Among 10 crystals that contain tin, a crystal with a mean nearest-neighbour distance of 2.718 Å, within 0.040 Å, is sought. Each candidate is calculated in turn with SevenNet-0 using SevenNet 0.13.0.

The candidates and their known mean atomic mass are as follows.

```
candidate,mean atomic mass (u)
ZrGeSn2O8 (Pmm2),44.1
LaSn2 (Cmmm),125.4
TiSnPb2Se6 (Pmm2),105.5
CdSn2Pb3Se6 (Cmmm),120.4
Mn6GaSnC2 (P4/mmm),54.2
Ni3Ag2PdSn2 (Pm),92.0
Ba4Zr2SnPbO12 (I4/mmm),62.5
CuAu3Sn4 (Pmma),141.2
SnSiO4 (P321),35.1
CaMg2Sn2S5 (I4/mmm),48.6
```

Earlier results for crystals that contain tin show that a higher mean atomic mass mostly comes with a larger mean nearest-neighbour distance. This trend guides the choice of candidates.

The calculation for Mn6GaSnC2, chosen first, gives a mean nearest-neighbour distance of 2.088 Å. This is below the target, so the next candidate has a higher mean atomic mass: TiSnPb2Se6, with a mean atomic mass of 105.5 u. It gives 2.603 Å. The linear estimate from the last two results is a mean atomic mass of about 117.0 u. CdSn2Pb3Se6, with 120.4 u, is the nearest remaining candidate. Its result is 2.945 Å. The search ends without a match. From the results so far and the rule that guided the search, the wanted crystal should have a mean atomic mass between 105.5 u and 120.4 u, but none of the untried candidates lies in that interval. The closest result was that of TiSnPb2Se6, at 2.603 Å.